The biaxial strain in the (10-10) plane at which the strain normal to the plane of TiC (P6_3/mmc) comes to 3.17 %, within 0.30 %, is sought. Calculations were performed with GFN1-xTB in tblite. No settings other than -2, -1, +1 and +2 % were considered in the calculations.

The value obtained in the first run, at -1 %, is 1.55 %. The next run used -2 %, which gave 3.08 %. This setting was chosen on the side indicated by physics, since a crystal that is stretched in a plane usually gets thinner across it and the preceding value was too low. The search ends at -2 %, where 3.08 % meets the target. Two runs were needed.